Which of 11 crystals of space group P-3 that contain oxygen had a formation energy of −1.57 eV/atom, within 0.05 eV/atom? To find out, we calculated the formation energy of one candidate at a time, using PBEsol in VASP. Earlier calculations had given us the mean nearest-neighbour distance for each candidate. The table below lists them.

| candidate | mean nearest-neighbour distance (Å) |
|---|---|
| K2TeO3 | 2.164 |
| Mg4Ta2O9 | 1.940 |
| BaAl2Si2O8 | 1.728 |
| Na2TeO3 | 2.067 |
| SrAl2Ge2O8 | 1.801 |
| Ba3Si6N2O12 | 1.779 |
| K3NaTe2O6 | 2.147 |
| BaLi2MgP2O8 | 1.741 |
| BaLi2MgAs2O8 | 1.858 |
| BaIn2Si2O8 | 1.770 |
| Rb2Sn2Pb2O7 | 2.142 |

We used a trend seen in earlier results for crystals of space group P-3 that contain oxygen: those with a larger mean nearest-neighbour distance mostly had a higher formation energy. This guided which candidate we picked.

1. As the first candidate we took BaAl2Si2O8. The result was −3.09 eV/atom.
2. This was too low, so next we chose a crystal with a larger mean nearest-neighbour distance: K3NaTe2O6, whose mean nearest-neighbour distance is 2.147 Å. It gave −1.54 eV/atom.

The value lay within the tolerance, so this crystal was the one, and the search was complete after two runs.